### Worked example: which of the crystals of four elements has the wanted band gap

There are 12 candidates, all of them crystals of four elements. We want one with a band gap of 3.730 eV, accurate to 0.070 eV. The calculations use PBE, run in VASP. The table lists the formation energy of each candidate. These values come from earlier calculations.

\begin{tabular}{lrr}
\hline
candidate & structure & formation energy (eV/atom) \\
\hline
Ti3Ni3SiGe2 & P-62m & -0.7079 \\
SrYGaO4 & I4mm & -2.6736 \\
Ag2As2PBr & Pmn2\_1 & 0.0504 \\
Zn2Cd2TeSe3 & Pmm2 & -0.5908 \\
GaIn3As2P2 & P-4m2 & -0.2465 \\
CsRbW4O12 & F-43m & -2.1607 \\
AlInCu2O4 & Imm2 & -1.5492 \\
ZnPb3Se2S2 & I4/mmm & -0.4502 \\
Na2MgSnSe4 & C2/m & -0.8972 \\
Al5Ga3Sb2As6 & Cm & -0.3487 \\
AuSn2BiO6 & Pmm2 & -1.0294 \\
Zr2HfGe2O10 & R-3m & -2.4024 \\
\hline
\end{tabular}

Among crystals of four elements, a higher formation energy mostly goes with a smaller band gap. This is known from earlier results. It helps us choose the next candidate. We start with AuSn2BiO6. The calculation gives 0.440 eV. That value is too low. A lower formation energy should help, so we try SrYGaO4 (−2.6736 eV/atom). The result is 3.757 eV. The result agrees with the target 3.730 eV within the tolerance. The search ends with this crystal after two runs.